## Finding the biaxial strain in the (010) plane that gives Ni3Mo (Pmmn) a desired density

For Ni3Mo (Pmmn), we searched for the biaxial strain in the (010) plane that brings the density to 9.42 g/cm³, allowing a deviation of 0.03 g/cm³, using PET-OMat-S as implemented in UPET 0.3.1. Runs are available at -2.4, -1.2, 0, +1.2 and +2.4 % and at no other settings.

The first run, at 0 %, gives 9.57 g/cm³. The value so far is too high. Since stretching a crystal usually lowers its density, the next run moved to +1.2 %, which gave 9.43 g/cm³. This is close enough to 9.42 g/cm³ to satisfy the tolerance, and the search stops at this point.